We have been working through 17 crystals that contain manganese to find one with a mean nearest-neighbour distance of 2.091 Å, within 0.040 Å, by calculating the mean nearest-neighbour distance of each candidate in turn with PBE in the unnamed code.

The mean atomic mass of every candidate is already known and is listed in the table below.

<table>
<tr><th>candidate</th><th>mean atomic mass (u)</th></tr>
<tr><td>Mn2HgPb (P4/mmm)</td><td>129</td></tr>
<tr><td>Mn2AlAs (P2_1)</td><td>53</td></tr>
<tr><td>Mn4SiGe3 (R3)</td><td>58</td></tr>
<tr><td>Y2Mn2N3Cl3 (P-6m2)</td><td>44</td></tr>
<tr><td>Mn2HgIr4Ge (R-3m)</td><td>144</td></tr>
<tr><td>LaMnO3 (R-3c)</td><td>48</td></tr>
<tr><td>VMnCrAlO6 (R3)</td><td>28</td></tr>
<tr><td>MnPd (CsCl type)</td><td>81</td></tr>
<tr><td>Li2Mn3CdO8 (R-3m)</td><td>30</td></tr>
<tr><td>MnZnW (Ama2)</td><td>101</td></tr>
<tr><td>Mn2Pd (P-3m1)</td><td>72</td></tr>
<tr><td>MnFe3CoPt3 (P-4m2)</td><td>108</td></tr>
<tr><td>MnFe2Ni5 (Pmmm)</td><td>58</td></tr>
<tr><td>LaMnCrIr2As12 (P-1)</td><td>90</td></tr>
<tr><td>Mn3SnC (R-3m)</td><td>59</td></tr>
<tr><td>MnFe5Ge2Sn2 (Cm)</td><td>72</td></tr>
<tr><td>BaMnPbBi (Imm2)</td><td>152</td></tr>
</table>

Among crystals that contain manganese, a higher mean atomic mass has generally gone together with a larger mean nearest-neighbour distance in earlier results, so the search was steered accordingly.

1. Our starting point was Mn2AlAs, for which the calculation gave 2.398 Å.
2. That was higher than wanted, so the search continued with VMnCrAlO6, which has a lower mean atomic mass at 28 u. Its result was 1.928 Å.
3. That was lower than wanted, so the search continued with LaMnO3, which has a higher mean atomic mass at 48 u. Its result was 2.088 Å.

The search therefore stopped with this crystal as the one being looked for.